The question addressed here is which share of Co replaced by Ir brings the volume per atom of AlCo (CsCl type) to 11.322 Å³, to within 0.100 Å³, and it is answered by a series of PBEsol calculations with GPAW 26.7.0. Only the settings 0, 33.3, 66.7 and 100 % are admissible in the runs, which means that the search proceeds over these values alone.

At 100 %, the starting point of the search, the result is 13.411 Å³. The extreme setting used in the first run produced a value that was too high, which leaves only one side of the range open. The run with 66.7 % follows and gives 12.830 Å³.

The change moved the value toward the target without reaching it. The next run is therefore made further on, at 0 %, and yields 11.331 Å³. With this value inside the tolerance, the search is complete after three runs.

Below, the runs are listed one by one in the order in which they were made.

```
share replaced (%)	volume per atom (Å³)
100	13.411
66.7	12.830
0	11.331
```